The aim is to find the biaxial strain in its plane at which the mean nearest-neighbour distance of Si2AsP (single layer) reaches 2.3001 Å, within 0.0010 Å. This is determined by calculations with PET-OMAD-S in UPET. No settings other than 0, +1, +2 and +4 % are accessible to calculation.

Starting at +4 %, the calculation gives 2.3266 Å.

At this stage the result was too high. It is known that stretching a crystal usually moves its atoms apart. Accordingly, the search moved to +1 %, where the calculated value was 2.3063 Å.

A linear estimate from the last two runs places the target near +0.1 %. The closest available setting is 0 %, which gives 2.2997 Å.

As this is within the tolerance of the target value, no further runs were made. The search required three runs.